Finding the strain along [001] under uniaxial stress that gives LiZnP (half-Heusler) a chosen volume per atom

The question: at which strain along [001] under uniaxial stress does the volume per atom of LiZnP (half-Heusler) reach 15.66 Å³, within 0.01 Å³? Calculations with rev-vdW-DF2 in CP2K answer it. Only the settings -1.5, -1, -0.5 and 0 % are open to us.

The search starts at 0 %, which gives 15.79 Å³. So far the value is too high. We know that stretching a crystal usually gives it more volume. The search therefore moves to -0.5 %. The result is 15.75 Å³. A straight line through the last two runs reaches the target at about -1.63 %. The nearest available setting is -1.5 %. It gives 15.66 Å³. The target was 15.66 Å³. This result lies within the tolerance, so we stop after three runs.